## Finding a crystal with a wanted defect formation energy among molybdenum vacancies

We are looking for a crystal among 9 molybdenum vacancies whose defect formation energy is 5.35 eV, to within 0.10 eV. Each candidate is calculated with PBE+D3(BJ) in VASP, one after the other. The table below lists the outward shift of the neighbours of each candidate, taken from earlier calculations.

```
candidate    crystal structure                                                defect  mean outward shift of neighbours (Å)
WMoTe2Se2                 P3m1                          Mo vacancy, cell of 23 atoms                                -0.073
Mo2TeSe3                  P3m1  Mo vacancy (next to 3 Se and 3 Te), cell of 23 atoms                                -0.086
Mo2TeS3                   P3m1   Mo vacancy (next to 3 S and 3 Te), cell of 23 atoms                                -0.067
WMo3Se8                  P-6m2            Mo vacancy (site 1 of 2), cell of 35 atoms                                -0.028
TaMo3Se2S6                P3m1            Mo vacancy (site 3 of 3), cell of 35 atoms                                 0.105
TiMoS4                   P-6m2                          Mo vacancy, cell of 23 atoms                                 0.036
TiMo3S8                  P-6m2            Mo vacancy (site 2 of 2), cell of 35 atoms                                 0.049
Mo4Se7S                   P3m1            Mo vacancy (site 4 of 4), cell of 35 atoms                                -0.039
Ta2Mo2Se3S5                 Pm   Mo vacancy (next to 5 S and 1 Se), cell of 23 atoms                                 0.111
```

Within molybdenum vacancies, earlier results link a larger outward shift of the neighbours to a higher defect formation energy in most cases. This relation shapes the choice of candidates.

The search begins with the Mo vacancy in TaMo3Se2S6, with a defect formation energy of 6.76 eV. Too high. We therefore moved to a smaller outward shift of the neighbours and took the Mo vacancy in TiMoS4, with 0.036 Å. It yields 6.90 eV. For the Mo vacancy in TiMoS4 the value went the wrong way, which shows that the outward shift of the neighbours alone does not decide the outcome. Since the value is too high, we picked the Mo vacancy in Mo2TeS3, which has a smaller outward shift of the neighbours of -0.067 Å. The result is 3.91 eV. Drawing a straight line through the last two results, we expect the target at an outward shift of the neighbours of roughly -0.017 Å. The Mo vacancy in WMo3Se8, with -0.028 Å, is the nearest remaining candidate and gives 5.41 eV. This crystal meets the target within the tolerance, so no further candidates were needed after four runs.